**Tuning the band gap of Pb2SeS (P4/nmm) through the shear strain between [100] and [001]**

The aim of this part of the work was to locate the shear strain between [100] and [001] for which the band gap of Pb2SeS (P4/nmm) equals 0.23 eV within a tolerance of 0.01 eV. The calculations were carried out with rVV10 in the unnamed plane-wave code. Since runs are possible only at 0, +0.75, +1.5 and +2.25 %, the answer is restricted to these values.

The search started from 0 %, which gives a value of 0.36 eV. With the first run at the edge of the range giving too high a value, the search could continue in one direction only, and the run at +1.5 % then gave 0.27 eV. From a linear estimate through the previous two runs, the target should lie at about +2.17 %. The closest setting that can be used is +2.25 %, and it gives 0.23 eV. With 0.23 eV at +2.25 %, the target is met, and the search was completed in three runs.